The task is to find which of 11 crystals that contain copper has a mean nearest-neighbour distance of 2.4334 Å, within 0.0200 Å. For this, the mean nearest-neighbour distance of one candidate after another is calculated with PET-OMAD-S, using UPET.

Each candidate has a known mean atomic mass, and these values are listed in the following table.

| candidate | structure | mean atomic mass (u) |
|---|---|---|
| In3CuSb2Te2 | P-4m2 | 113.3 |
| ScCuSn | half-Heusler | 75.7 |
| CuAgAs2S2 | Pmc2_1 | 64.2 |
| CuCl | wurtzite | 49.5 |
| In2Cu | I4/mcm | 97.7 |
| Cu2HgGeS4 | I-42m | 66.1 |
| Al3Cu2Ir | P4/mmm | 66.7 |
| Zn2InCuSe4 | I-42m | 78.1 |
| TiGaCu2 | Heusler | 61.2 |
| ZnCu2Pd | Heusler | 74.7 |
| Cs2GaCuCl6 | P-3m1 | 61.2 |

Among crystals that contain copper, a higher mean atomic mass has mostly been found together with a larger mean nearest-neighbour distance in earlier results. The search is guided by this rule. To begin with, the mean nearest-neighbour distance of Cu2HgGeS4 is calculated. It is 2.2995 Å. The result lies below the target. For this reason Zn2InCuSe4 is taken next, as its mean atomic mass is higher (78.1 u). A value of 2.4295 Å is obtained. With this crystal the target is reached, so no further candidates need to be calculated.